### Density of TiO2 (Pnma) as a function of biaxial strain in the (100) plane

Sought: the biaxial strain in the (100) plane that gives TiO2 (Pnma) a density of 3.87 g/cm³, within 0.01 g/cm³. All runs were made with PBEsol in the unnamed code. No settings other than -1.2, 0, +1.2 and +2.4 % were considered in the calculations.

A first run is made at 0 %. It gives 3.92 g/cm³. The next run used +1.2 %, which gave 3.86 g/cm³. This setting was chosen on the side indicated by physics, since stretching a crystal usually lowers its density and the preceding value was too high. This value lies within the tolerance, so the search was concluded after two runs. By interpolation between the runs, a value of exactly 3.87 g/cm³ corresponds to about +1.00 %.